### Screening crystals of space group R-3m for a set value of elastic constant C33

This search runs through 14 crystals of space group R-3m to find an elastic constant C33 of 115 GPa, allowing 10 GPa. Calculations with MACE-MPA-0 in MACE are done for one crystal at a time.

For each candidate, the mean nearest-neighbour distance is already available from previous calculations.

```
candidate	mean nearest-neighbour distance (Å)
In2Au3Pd3	2.79
Zr3NbC2N2	2.29
HoScSb2	2.99
Fe2Co4SiPb	2.38
Hf2Nb3C5	2.27
Zr2Hf2GeO10	2.14
TiCu	2.73
Sc3Zn2InO8	2.08
MgAg	2.92
CrMoN2	2.11
HfNbO4	2.19
ZrCdN2	2.31
Nb4AlN5	2.16
CsPd2O3	2.20
```

For crystals of space group R-3m, earlier results indicate that the elastic constant C33 is mostly lower where the mean nearest-neighbour distance is larger. This serves as a guide.

For the first candidate, HoScSb2, the calculated elastic constant C33 is 100 GPa. The value lies below the target. Next comes MgAg, which has a smaller mean nearest-neighbour distance, namely 2.92 Å, and gives 109 GPa. The result matches the target of 115 GPa within the tolerance. This crystal is the one looked for.